Find the pressure at which GaB7P4N4 (Pmm2) has a density of 2.79 g/cm³, within 0.01 g/cm³. The runs use PBE+D3(BJ) in VASP. The available settings are limited to 0, 1, 2 and 3 GPa.

At 0 GPa, the first run gives 2.71 g/cm³.

The value is too low. We know that pressure raises the density, so 1 GPa is the setting to try, and it yields 2.79 g/cm³.

Close enough to 2.79 g/cm³, within the tolerance. Done.